Finding the strain along [110] under uniaxial stress that gives AlCuSe2 (I-42d) a set volume per atom

We sought the strain along [110] under uniaxial stress at which the volume per atom of AlCuSe2 (I-42d) reached 21.22 Å³ to within 0.01 Å³, using LC-ωPBE calculations in the unnamed code. The search was limited to the settings for which runs were possible, namely 0, +0.75, +1.5 and +2.25 %.

The first run, at 0 %, gave 21.14 Å³. The value was too low. Since stretching a crystal usually gives it more volume, the next run used +0.75 %, which gave 21.20 Å³.

The change was in the right direction but too small, so we went on to +2.25 %, which gave 21.32 Å³. The results at +0.75 % and +2.25 % bracketed the target. A run at +1.5 %, between the two, gave 21.26 Å³. Between the neighbouring settings +0.75 % and +1.5 % the result passed the target of 21.22 Å³, but both values were outside the tolerance. We therefore recorded +0.75 %, whose value of 21.20 Å³ was closest, and noted that a straight line between the two results reached the target at about +1.00 %.

The runs are listed below in the order in which they were done.

| strain (%) | volume per atom (Å³) |
|---|---|
| 0 | 21.14 |
| 0.75 | 21.20 |
| 2.25 | 21.32 |
| 1.5 | 21.26 |